## The mean nearest-neighbour distance across crystals that contain indium and the search for a target value

We have 10 crystals that contain indium. We want one with a mean nearest-neighbour distance of 2.7659 Å, give or take 0.0100 Å. Each candidate is calculated in turn with optB88-vdW in SIESTA. For each candidate, the mean atomic mass is already known:

| candidate | mean atomic mass (u) |
|---|---|
| AlGaInAs3 (P3m1) | 73 |
| In4AsP3 (Amm2) | 78 |
| In2TeSe (Cm) | 109 |
| InAu2 (P6_3/mmc) | 170 |
| AlInSbP (Pmm2) | 74 |
| InAg3 (I4/mmm) | 110 |
| InN (rock salt) | 64 |
| GaInTe2 (P-6m2) | 110 |
| In2Rh (I4/mcm) | 111 |
| CaMgInAgSe4 (I-4) | 75 |

We know something from earlier results. In crystals that contain indium, the mean nearest-neighbour distance is mostly larger when the mean atomic mass is higher. The search uses this.

Starting with CaMgInAgSe4, we obtain 2.6364 Å.

We are below the target. We pick a crystal with a higher mean atomic mass. That is In2TeSe, with 109 u, and it gives 2.7715 Å.

That crystal meets the target of 2.7659 Å. The search ends after two runs.